Calculations with r2SCAN, run in GPAW, are used here to find the pressure that brings the volume per atom of Ag2O (Pn-3m) to 17.413 Å³ within 0.090 Å³. The calculations can only be run at a fixed set of settings: 0, 3, 6 and 12 GPa.

To begin with, a calculation at 0 GPa yields 17.985 Å³. The result so far is too high, and physics points the way: pressure lowers the volume per atom. Moving accordingly to 6 GPa gives 16.881 Å³.

A linear estimate puts the target at about 3.1 GPa. With 3 GPa as the closest available setting, the calculation returns 17.381 Å³. Close enough: the search is complete.

Here are all of those runs side by side, in the order in which they were carried out.

<table>
<tr><th>pressure (GPa)</th><th>volume per atom (Å³)</th></tr>
<tr><td>0</td><td>17.985</td></tr>
<tr><td>6</td><td>16.881</td></tr>
<tr><td>3</td><td>17.381</td></tr>
</table>